This search asks which pressure gives HfTa2VO8 (C222) a density of 8.06 g/cm³, within 0.04 g/cm³. The calculations are done with PBEsol in VASP. Runs can be done at 0, 3, 6, 9 and 12 GPa, but not at any setting in between or beyond.

At 0 GPa, the first result is 7.76 g/cm³.

So far the value is too low. Since pressure raises the density, the next setting to try is 3 GPa, which gives 7.91 g/cm³.

A linear estimate from the last two runs points to about 6.0 GPa. We use 6 GPa, the nearest setting we can run, and obtain 8.08 g/cm³.

That meets the target: at 6 GPa the result is 8.08 g/cm³, after three runs in total.